Which of the crystals of space group P-3m1 has the wanted minimum optical phonon frequency?

The question here is which of 8 crystals of space group P-3m1 reaches a minimum optical phonon frequency of 50.2 cm⁻¹, give or take 0.9 cm⁻¹. We calculated the minimum optical phonon frequency one candidate at a time, using PBE+D3(BJ) in CP2K 2026.2.

Here are the volumes per atom of all the candidates, as found in earlier calculations.

```
candidate,volume per atom (Å³)
Ga2TeSe,27.675
K2BaS2,32.505
RbAgBr2,31.112
GaInCu2O4,12.695
Zn3TeSe2,20.160
Ag2Pb3,26.511
Ag2Bi3,27.116
RbAgI2,36.815
```

For crystals of space group P-3m1, a larger volume per atom usually goes along with a higher minimum optical phonon frequency, based on earlier results. This helped us choose the next candidate. First we calculated Ga2TeSe: 60.6 cm⁻¹. This is too high, so next we tried a crystal with a smaller volume per atom: Zn3TeSe2, whose volume per atom is 20.160 Å³. It gives 38.0 cm⁻¹. Drawing a straight line through the two latest results, we expect the target near a volume per atom of 24.217 Å³. The closest remaining candidate is Ag2Pb3 at 26.511 Å³, which gives 42.5 cm⁻¹. That falls short of the target. Moving to a larger volume per atom, we tried Ag2Bi3 at 27.116 Å³, which gives 46.3 cm⁻¹. In the end the search came up empty. To hit 50.2 cm⁻¹, we would need a crystal whose volume per atom is between 27.116 Å³ and 27.675 Å³, going by the trend in our results and the rule we followed. There is no untried candidate in that range, so we stopped after four runs. The closest value we saw was 46.3 cm⁻¹, for Ag2Bi3.